Setting the minimum direct gap of Li8S3O (Pm-3m) by adjustment of the biaxial strain in the (001) plane

At what biaxial strain in the (001) plane does the minimum direct gap of Li8S3O (Pm-3m) come to 2.899 eV, within a tolerance of 0.005 eV? This is settled by calculations at the PBEsol+D3(BJ) level in SIESTA 5.4.2. Calculations are, however, available only at 0, +0.75, +1.5 and +2.25 %, so the answer must be drawn from these settings alone.

At 0 %, the calculation yields 2.996 eV. +0.75 % is taken next, because the first run, made at the outermost setting, returned a value that was too high and so left only one direction open. The value at +0.75 % is 2.965 eV. On a linear estimate, the target should be met at approximately +2.35 %. The closest setting on offer is +2.25 %, and there the result is 2.901 eV. With 2.901 eV at +2.25 %, the target of 2.899 eV is met, after three runs.